Dependence of the lattice parameter a of Ca2PI (R-3m) on the pressure and search for a target value

The pressure at which the lattice parameter a of Ca2PI (R-3m) reaches 4.1323 Å, within 0.0090 Å, is determined from calculations with PBEsol in Quantum ESPRESSO. Runs can be carried out at 0, 2, 4 and 8 GPa and at no other settings.

The first calculation, at 8 GPa, gives 4.0565 Å. The last value was found to be too low. This points to the side of 4 GPa, because pressure usually shortens the lattice parameters, and a value of 4.1351 Å was obtained with that setting. The target value, 4.1323 Å, is thus reached within the tolerance, and the search was stopped. An interpolation between the runs places the exact value of 4.1323 Å at about 4.14 GPa.